## Choice of strain along [111] under uniaxial stress for a target maximum zone-centre phonon frequency without LO shift of SiC (rock salt)

The maximum zone-centre phonon frequency without LO shift of SiC (rock salt) should reach 413 cm⁻¹, within 2 cm⁻¹. The strain along [111] under uniaxial stress needed for this is found by PBEsol calculations in SIESTA. Only the settings 0, +1.2, +2.4 and +3.6 % are accessible to the calculations.

The run at 0 % comes first and gives 444 cm⁻¹. With the value of the first run too high at the extreme setting, the search can proceed in one direction only. It continues with +1.2 %, giving 428 cm⁻¹.

A straight line through the last two runs reaches the target at about +2.3 %. The nearest available setting, +2.4 %, gives 413 cm⁻¹. This satisfies the target within tolerance, and the search ends.